### A search among crystals that contain potassium for a given mean nearest-neighbour distance

Among 9 crystals that contain potassium, a crystal is sought whose mean nearest-neighbour distance lies within 0.060 Å of 2.110 Å. The mean nearest-neighbour distance is obtained candidate by candidate from PBEsol calculations in ABINIT. For all candidates the mean atomic mass is available in advance. The values are as follows.

\begin{tabular}{lrr}
\hline
candidate & structure & mean atomic mass (u) \\
\hline
K3Bi & P6\_3/mmc & 82 \\
KGaSiO4 & P6\_3 & 29 \\
CsK2Sb & Heusler & 83 \\
K3As & P6\_3/mmc & 48 \\
KInTe2 & I4/mcm & 102 \\
RbK2AuO & P4/mmm & 75 \\
KSnF3 & cubic perovskite & 43 \\
K2AuBi & Cmcm & 121 \\
K3Sb & P6\_3/mmc & 60 \\
\hline
\end{tabular}

Earlier results for crystals that contain potassium show that those with a higher mean atomic mass mostly have a larger mean nearest-neighbour distance, and this guides the choice of candidates.

The search started from K3Sb, for which the calculated mean nearest-neighbour distance is 3.509 Å. Since the value exceeds the target, the next candidate was chosen with a lower mean atomic mass. This is KGaSiO4, at 29 u, and the result was 1.839 Å. A straight line through the last two results places the target at a mean atomic mass of about 34 u. Of the remaining candidates, KSnF3 comes nearest, at 43 u, and it gave 2.519 Å. After three runs, the search is closed without a suitable crystal. The results obtained, read together with the guiding rule, place the required mean atomic mass between 29 u and 43 u. No untried candidate lies within these bounds. The nearest value recorded was 1.839 Å, for KGaSiO4.